The question for LiHO (P4/nmm) is at which biaxial strain in the (001) plane its band gap reaches 4.38 eV, within 0.01 eV. We answer it with PBE+D3(BJ) calculations in PySCF 2.15.1. The setup allows runs at -1, 0, +1 and +2 % only, and nothing in between.

The first run, at +2 %, gives 4.34 eV.

The first run already used the setting at the end of the range, and its value came out too low. Only settings on one side remain, so the next run used 0 %, which gave 4.42 eV.

The last two runs define a straight line that crosses the target at about +1.0 %. At +1 %, the closest setting we can use, the result is 4.38 eV.

This lies close enough to the target value of 4.38 eV, so no further runs are needed.